## Matching a required net spin moment per atom within a set of crystals of space group Cmmm

The task: among 9 crystals of space group Cmmm, find one with a net spin moment per atom of 0.344 μB, give or take 0.060 μB. Each candidate is calculated separately with SCAN, using VASP. The structures used here were relaxed beforehand with PBEsol. For each candidate, the density of states near the Fermi level is known from earlier calculations and is shown in the table.

| candidate | DOS within 0.2 eV of the Fermi level (states/eV per atom) |
|---|---|
| Fe7Pt | 0.71 |
| NbVO4 | 0.38 |
| VSnS4 | 0.27 |
| Fe3Ni2Pt | 0.54 |
| MnCo2Ni5 | 0.80 |
| Co2NiPt | 0.71 |
| Co3Cu2Pt | 0.58 |
| Fe2GeO | 0.47 |
| MnNi5Pt2 | 0.69 |

For crystals of space group Cmmm, earlier results show the density of states near the Fermi level and the net spin moment per atom mostly rising together, so a higher density of states near the Fermi level suggests a larger net spin moment per atom. That guides our choice.

We start with Co3Cu2Pt, which gives 1.015 μB. Since the result exceeds the target, the next candidate has a lower density of states near the Fermi level. This is NbVO4 (0.38 states/eV per atom), which gives 0.326 μB. This crystal fits the target, and the search is done.